### Screening films with (010) faces that contain oxygen for a given ionisation energy

We search 8 films with (010) faces that contain oxygen for an ionisation energy of 4.864 eV, within 0.090 eV, calculating one candidate at a time with PBEsol in CP2K 2026.2. Each crystal structure had been relaxed with r2SCAN beforehand.

Known from earlier work, the band gap of each candidate is shown below.

\begin{tabular}{lrrr}
\hline
candidate & crystal structure & film & band gap (eV) \\
\hline
TaVO5(010) & P2\_1/m & 3.7 Å & 1.83 \\
Nb2O5(010) & Pmmn & 6.4 Å & 1.81 \\
MgHf2O5(010) & Cmcm & 10.3 Å & 3.49 \\
CsO(010) & Immm & 9.5 Å & 0.78 \\
Li5AlO4(010) & Pmmn & 12.8 Å & 3.31 \\
YNbO4(010) & C2/c & 16.4 Å & 3.37 \\
ZrHfO4(010) & Pc & 5.2 Å & 3.99 \\
NbVO5(010) & Cm & 5.6 Å & 1.70 \\
\hline
\end{tabular}

Previous work on films with (010) faces that contain oxygen shows that their band gaps and ionisation energies mostly increase together, which guides the selection. For CsO(010), calculated first, the result is 1.916 eV. Too low. The next candidate should have a larger band gap, so we take Li5AlO4(010) (3.31 eV). Its result is 4.906 eV. The search stops here, since this crystal meets the requirement. It took two runs.